Question: which of 16 films with (111) faces reaches a surface energy of 0.9 J/m², to within 0.1 J/m²? Candidates are run one after another with PBEsol in VASP. Earlier calculations give the mean nearest-neighbour distance of each candidate, listed below.

| candidate | crystal structure | film | mean nearest-neighbour distance (Å) |
|---|---|---|---|
| AgPt3(111) | Cu3Au type | 9.1 Å | 2.75 |
| GaNi3(111) | Cu3Au type | 6.1 Å | 2.45 |
| TiPt3(111) | Cu3Au type | 6.8 Å | 2.69 |
| Ru(111) | fcc | 13.0 Å | 2.61 |
| Pd(111) | fcc | 4.5 Å | 2.74 |
| Ag(111) | fcc | 7.0 Å | 2.85 |
| VZn3(111) | Cu3Au type | 8.7 Å | 2.55 |
| Cs2TeI6(111) | Fm-3m | 13.4 Å | 3.16 |
| K2S(111) | antifluorite | 8.5 Å | 3.17 |
| Fe3Pt(111) | Cu3Au type | 6.4 Å | 2.57 |
| Mg3Bi(111) | Cu3Au type | 10.5 Å | 3.18 |
| PdSb2(111) | Pa-3 | 3.7 Å | 2.78 |
| Li2Se(111) | antifluorite | 17.2 Å | 2.56 |
| NiSi2(111) | fluorite | 15.6 Å | 2.32 |
| Ru2P(111) | antifluorite | 15.8 Å | 2.36 |
| Pt(111) | fcc | 6.8 Å | 2.77 |

Among films with (111) faces, a larger mean nearest-neighbour distance has mostly gone with a lower surface energy in earlier results, and the search uses that as a guide. The search begins with Mg3Bi(111), at 0.5 J/m². Since that is too low, we pick Cs2TeI6(111), whose mean nearest-neighbour distance is smaller at 3.16 Å. Its result is 0.1 J/m². The rule of thumb fails for Cs2TeI6(111), whose result is further from the target. So the mean nearest-neighbour distance alone isn't enough, and the search continues. Since that is too low, we pick Ag(111), whose mean nearest-neighbour distance is smaller at 2.85 Å. Its result is 1.0 J/m². This is the crystal the search was after, found after three runs.